## A search among single layers for a given ionisation energy

Among 11 single layers, the target is an ionisation energy of 5.186 eV to within 0.100 eV. Calculations use revPBE in GPAW 26.7.0 and treat one candidate at a time. The structures had been relaxed with PBEsol before these calculations.

Values of band gap from earlier calculations are available for all candidates and are shown in the following table.

\begin{tabular}{lr}
\hline
candidate & band gap (eV) \\
\hline
LiBrO4 & 3.58 \\
GeSnSe4 & 0.32 \\
SnSb2Te4 & 0.62 \\
HfS2 & 1.16 \\
HfSnO4 & 2.83 \\
BiSbTeSe2 & 0.96 \\
HfSnS4 & 0.31 \\
HfO2 & 4.96 \\
PbSO4 & 3.95 \\
HfSe2 & 0.45 \\
BiAsTeSe2 & 0.76 \\
\hline
\end{tabular}

Within single layers, earlier results link a larger band gap to a higher ionisation energy in most cases. Candidates are chosen with this in mind.

First, SnSb2Te4 is calculated. Its ionisation energy is 4.701 eV. Since the value is below the target, the next candidate has a larger band gap: HfS2 at 1.16 eV, giving 6.234 eV. Linear estimate from the last two results: a band gap of about 0.79 eV. Nearest remaining candidate: BiAsTeSe2 (0.76 eV). Result: 5.221 eV. This is the crystal the search was looking for.